Selection of a crystal by maximum zone-centre phonon frequency without LO shift from crystals of four elements

The task was to identify which of 13 crystals of four elements has a maximum zone-centre phonon frequency without LO shift of 241.7 cm⁻¹ within 20.0 cm⁻¹. The maximum zone-centre phonon frequency without LO shift was computed successively for individual candidates with PET-OMat-S in UPET.

Earlier calculations provide the mean nearest-neighbour distance for all candidates, as summarised below.

```json
[
  {"candidate": "Co3NiCu3Ag", "structure": "P-6m2", "mean nearest-neighbour distance (Å)": 2.5090},
  {"candidate": "Ca2CuI2Cl4", "structure": "I4/mmm", "mean nearest-neighbour distance (Å)": 2.5850},
  {"candidate": "Al3CoPtIr", "structure": "P4mm", "mean nearest-neighbour distance (Å)": 2.5607},
  {"candidate": "VSiSnC", "structure": "Pmm2", "mean nearest-neighbour distance (Å)": 2.1162},
  {"candidate": "Co3IrSi3Ge", "structure": "R3", "mean nearest-neighbour distance (Å)": 2.3519},
  {"candidate": "TaGaCd2P4", "structure": "Pmm2", "mean nearest-neighbour distance (Å)": 2.4233},
  {"candidate": "NiPdPtSi", "structure": "Pmc2_1", "mean nearest-neighbour distance (Å)": 2.3601},
  {"candidate": "KSbN2O8", "structure": "R-3", "mean nearest-neighbour distance (Å)": 1.5570},
  {"candidate": "NbW2CN2", "structure": "P-6m2", "mean nearest-neighbour distance (Å)": 2.2050},
  {"candidate": "ZrVSnC", "structure": "P3m1", "mean nearest-neighbour distance (Å)": 2.1891},
  {"candidate": "ZnFeCo4S8", "structure": "F-43m", "mean nearest-neighbour distance (Å)": 2.2637},
  {"candidate": "ZrNbCN", "structure": "Pmm2", "mean nearest-neighbour distance (Å)": 2.2459},
  {"candidate": "Zn2HgAsP", "structure": "P4mm", "mean nearest-neighbour distance (Å)": 2.5516}
]
```

The choice of candidates was guided by earlier results for crystals of four elements, in which a larger mean nearest-neighbour distance mostly goes with a lower maximum zone-centre phonon frequency without LO shift.

1. The calculation for ZrNbCN, taken first, gives 566.8 cm⁻¹.
2. Since the result is too high, Zn2HgAsP, whose mean nearest-neighbour distance is larger at 2.5516 Å, was calculated next, giving 230.9 cm⁻¹.

As this value matches the target within the tolerance, the search ends with this crystal, after two runs in total.